The question was which of 14 point defects in crystals that contain oxygen had a defect formation energy of 4.62 eV, within 0.50 eV. We calculated the defect formation energy one candidate at a time, with PET-OMat-S+D3(BJ) in UPET.

Earlier calculations gave the outward shift of the neighbours of each candidate. The table lists them.

| candidate | crystal structure | defect | mean outward shift of neighbours (Å) |
|---|---|---|---|
| Mg2Zn3CdO6 | R3 | Mg vacancy (site 2 of 2), cell of 23 atoms | 0.18 |
| LiAlO2 | P4_12_12 | Al vacancy, cell of 31 atoms | 0.15 |
| YGa2InO6 | R3 | Y-on-In antisite, cell of 40 atoms | 0.04 |
| ScAlCu2O4 | P2/m | Cu vacancy (site 2 of 2), cell of 31 atoms | 0.03 |
| Ge2CO2 | I-4m2 | Ge-on-C antisite, cell of 25 atoms | 0.33 |
| Sc3GaO6 | R-3 | Sc vacancy (site 1 of 2), cell of 39 atoms | 0.11 |
| MgZn3O4 | P-43m | Zn vacancy, cell of 31 atoms | 0.19 |
| ZnCO3 | R-3c | Zn vacancy, cell of 39 atoms | 0.13 |
| TiSiN2O | Cc | N vacancy (next to 2 Si and 1 Ti), cell of 29 atoms | -0.17 |
| LiTaO3 | R3c | Li vacancy, cell of 39 atoms | 0.10 |
| LaScAl2O6 | Imm2 | Sc-on-La antisite, cell of 40 atoms | -0.21 |
| AlGaIn2O6 | P-6m2 | In-on-Ga antisite, cell of 40 atoms | 0.12 |
| Al3InO6 | R3 | Al vacancy (site 1 of 3), cell of 39 atoms | 0.21 |
| Sc2Zn2GaInO8 | Cm | Sc vacancy (site 1 of 2), cell of 27 atoms | 0.14 |

For point defects in crystals that contain oxygen, earlier data linked outward shift of the neighbours and defect formation energy. A larger outward shift of the neighbours mostly came with a higher defect formation energy. That guided which candidate we tried. A first calculation on the Al vacancy in LiAlO2 gave a defect formation energy of 13.03 eV. This was too high. We picked the Cu vacancy in ScAlCu2O4, with a smaller outward shift of the neighbours of 0.03 Å. The result was 0.79 eV. The linear estimate gave an outward shift of the neighbours of about 0.07 Å. The Li vacancy in LiTaO3, at 0.10 Å, was the nearest candidate left. Its result was 4.44 eV. The target was met by the Li vacancy in LiTaO3, at 4.44 eV. That took three runs in all.